Which of 13 crystals of three elements has a maximum zone-centre phonon frequency without LO shift of 373 cm⁻¹, within 20 cm⁻¹? Calculations with PET-OMat-S in UPET are run for one candidate at a time.

The volume per atom of every candidate is known from earlier calculations. The following table collects these values.

```
candidate          volume per atom (Å³)
Ga2Ge2Te5 (Cm)                     29.3
NbCr3C4 (C2/m)                      9.4
Ti3Co2Si3 (Cmcm)                   13.6
TaVO4 (P-42_1m)                    11.5
CoIr2Si6 (I4/mmm)                  14.7
TiFe3Co2 (Cmmm)                    12.0
GeSnPb3 (Cm)                       37.9
HfNbC2 (P-6m2)                     12.4
HfNb3O8 (C222)                     13.0
MgV2C2 (P4mm)                      14.3
Al2TeSe2 (P1)                      28.6
CaIr2As2 (I4/mmm)                  19.5
Ni3PtSi8 (Cmmm)                    14.1
```

Earlier results for crystals of three elements show that the volume per atom and the maximum zone-centre phonon frequency without LO shift mostly move in opposite directions. This trend guides the choice of candidates.

Ti3Co2Si3 is calculated first. The result is 473 cm⁻¹. The target lies below this value. The next crystal should have a larger volume per atom, and CaIr2As2, at 19.5 Å³, is chosen. Its result is 251 cm⁻¹. A linear estimate from the last two results places the target near a volume per atom of 16.3 Å³. The closest remaining candidate is CoIr2Si6, at 14.7 Å³. Its result is 362 cm⁻¹. This crystal is therefore the one sought, and the search ends.